Determination of the strain along the line at right angles to a shortest lattice vector under uniaxial stress at which WS2 (single layer) attains a specified band gap

The task is to find the strain along the line at right angles to a shortest lattice vector under uniaxial stress at which WS2 (single layer) has a band gap of 1.84 eV, to within 0.01 eV. The answer is sought through r2SCAN calculations in GPAW 26.7.0. Runs can be performed only at 0, +0.5, +1 and +2 %.

The search begins at +1 %, which gives 1.79 eV.

Since the result is too low and its trend with the setting is not yet known, a further run follows at +0.5 %, with 1.84 eV.

This falls within the tolerance of the target, so the search ends.